The question addressed by these MACE-MPA-0 calculations in MACE is at which biaxial strain in the (001) plane the mean nearest-neighbour distance of GaIn5N6 (Pmm2) equals 2.1202 Å, within a tolerance of 0.0010 Å. Runs can be performed at 0, +1.5, +3 and +4.5 %, and at no settings in between.

The first run, at 0 %, gives 2.1120 Å. At this point the result is too low. It is known that stretching a crystal usually moves its atoms apart. This points the search toward +1.5 %, where the value is 2.1198 Å. That value is close enough to the target of 2.1202 Å, and no further runs are needed.